Among 9 elemental crystals, the aim was to find one with a degree of spin polarisation near the Fermi level of 61.4 % within 0.6 %. The degree of spin polarisation near the Fermi level was calculated for one candidate at a time with r2SCAN+rVV10 in VASP 6.6.1. Previously calculated values of the volume per atom for the candidates are summarised below.

\begin{tabular}{lrr}
\hline
candidate & structure & volume per atom (Å³) \\
\hline
Co & fcc & 10.71 \\
Ni & bcc & 10.49 \\
Ir & bcc & 14.83 \\
Co & P6\_3/mmc & 10.60 \\
Ni & hcp & 10.45 \\
Co & hcp & 10.48 \\
Ni & fcc & 10.45 \\
Fe & bcc & 11.61 \\
Ni & I4/mmm & 10.54 \\
\hline
\end{tabular}

Among elemental crystals, earlier results showed that the degree of spin polarisation near the Fermi level was mostly lower where the volume per atom was larger, and candidates were chosen accordingly.

For Co (P6_3/mmc), the first crystal calculated, the result was 64.3 %.

Since the value exceeded the target, the next candidate had a larger volume per atom. This was Co (fcc) (10.71 Å³), which gave 61.3 %.

This crystal was therefore the one sought, and the search ended.